The search covers 12 point defects in crystals that contain selenium, looking for a change in volume per atom of 1.39 % give or take 0.10 %. Each candidate is calculated in turn, with MACE-MPA-0+D3(BJ) in MACE.

From earlier calculations, the candidates have the following values of distance to the site's neighbours.

| candidate | crystal structure | defect | mean distance to neighbours (Å) |
|---|---|---|---|
| In4Te2SeS | P3m1 | Bi-doped, cell of 32 atoms | 2.876 |
| Ga3InTeSe3 | P3m1 | P-doped, cell of 32 atoms | 2.484 |
| ZnBe3SeO3 | Pm | Cu-doped, cell of 32 atoms | 2.148 |
| Zn6Te5Se | P3m1 | 6.67% Sb | 2.605 |
| WMoSe4 | P-6m2 | Nb-doped, cell of 24 atoms | 2.557 |
| AlSe | P-6m2 | S-doped, cell of 32 atoms | 2.331 |
| ZrSnSe3S | P3m1 | Sb-doped, cell of 24 atoms | 2.702 |
| ScSbTe2Se | Cm | Sn-doped, cell of 30 atoms | 3.263 |
| Ga4Se3S | P3m1 | N-doped, cell of 32 atoms | 1.965 |
| Cu2ZnSnSe4 | I-4 | Al-doped, cell of 32 atoms | 2.409 |
| W3MoTe4Se4 | P3m1 | P-doped, cell of 36 atoms | 2.411 |
| ZrSnSe2S2 | P3m1 | Sb-doped, cell of 24 atoms | 2.649 |

Among point defects in crystals that contain selenium, a larger distance to the site's neighbours has mostly gone with a larger change in volume per atom in earlier results. The search uses this as a guide, within point defects in crystals that contain selenium.

The first candidate is Cu-doped ZnBe3SeO3, with a change in volume per atom of -0.02 %. Too low. The next candidate should have a larger distance to the site's neighbours, so Zn6Te5Se with 6.67% Sb (2.605 Å) is tried. It gives -0.01 %. That is too low, so next comes a crystal with a larger distance to the site's neighbours: Bi-doped In4Te2SeS, at 2.876 Å. It gives 0.66 %. Joining the last two points with a straight line gives a distance to the site's neighbours near 3.171 Å. Sn-doped ScSbTe2Se, with 3.263 Å, is nearest among the rest and gives 1.99 %. Nothing suitable turned up in four runs. The guiding rule, applied to the results to date, places the distance to the site's neighbours between 2.876 Å and 3.263 Å. No untested candidate lies in that interval. The closest value was that of Sn-doped ScSbTe2Se, at 1.99 %.